Searching crystals that contain aluminium for a chosen minimum direct gap

Our task is to find a crystal. It should have a minimum direct gap of 2.55 eV, within 0.07 eV. The candidates are 9 crystals that contain aluminium, and we calculate them one by one with LAK in VASP. Before these calculations, the structures were relaxed. The method used for that step was PBE.

The mean atomic mass does not need to be calculated. The table below gives it for every candidate.

```
candidate	mean atomic mass (u)
Al2Ga2As3P (R3m)	56.1
ScAlGa2O6 (Cm)	30.7
AlBBi2O6 (P4/mmm)	55.2
TaAlO4 (I-4m2)	45.3
AlGa2N3 (P3m1)	34.7
AlPO4 (P2_1)	20.3
Al4GaIn2P7 (Imm2)	44.6
TaNbAl2O8 (I-4)	38.0
TiTaAlO6 (P4_2nm)	39.1
```

We can use earlier results for crystals that contain aluminium. In these, a higher mean atomic mass usually comes with a smaller minimum direct gap. So the mean atomic mass helps us choose. Let us begin with ScAlGa2O6. Its minimum direct gap is 3.65 eV. The value lies above the target. The next candidate should have a higher mean atomic mass. TiTaAlO6 has 39.1 u, and it gives 2.59 eV. This is the crystal we were looking for. The search stops here.